Using PBE in FLEUR, we determine at which pressure the band gap of Cu3AgO2 (R-3m) comes to 0.825 eV, within 0.005 eV. Before these calculations, the structures had been relaxed with another method, PBEsol. The data set covers the settings 0, 4, 8 and 16 GPa and no others.

A first calculation at 0 GPa yields 0.731 eV.

Run one used an extreme setting and fell short of the target. With only one direction left to try, 8 GPa came next and gave 0.790 eV.

A straight line through the last two runs reaches the target at about 12.7 GPa. The nearest available setting is 16 GPa, which gives 0.828 eV.

This meets the target within the tolerance, and the search stops after three runs.